Matching a required mean nearest-neighbour distance within crystals that contain zirconium

This memo covers a search through 13 crystals that contain zirconium for a mean nearest-neighbour distance of 2.920 Å, with a tolerance of 0.020 Å. I run MACE-MPA-0 calculations in MACE on one candidate at a time. I start from the mean atomic mass, which is available for all candidates:

```
candidate	structure	mean atomic mass (u)
ZrB	rock salt	51
ZrTiVN3	Imm2	39
ZrPtSi2Ge2	C2	81
ZrTiSi2	Pmn2_1	49
ZrTi7Si8	Pmmm	41
ZrSnPb2O6	Amm2	72
ZrInNi4	F-43m	73
Lu2ZrCoO6	Fm-3m	60
ZrCdSeC	P3m1	74
ZrVSe4	Pc	76
ZrPd	CsCl type	99
ZrVSi2	Pmmm	50
ZrGeO4	P2/c	38
```

My choice follows a trend from earlier results for crystals that contain zirconium: a higher mean atomic mass mostly means a larger mean nearest-neighbour distance.

1. The first calculation, for ZrB, gives a mean nearest-neighbour distance of 2.460 Å.
2. The value lies below the target, which points to a higher mean atomic mass. The next candidate is ZrPtSi2Ge2, with 81 u, and it yields 2.642 Å.
3. That is too low, so the next candidate should have a higher mean atomic mass. I chose ZrPd, whose mean atomic mass is 99 u. It gives 2.909 Å.

This is the crystal I was looking for, so the search ends here.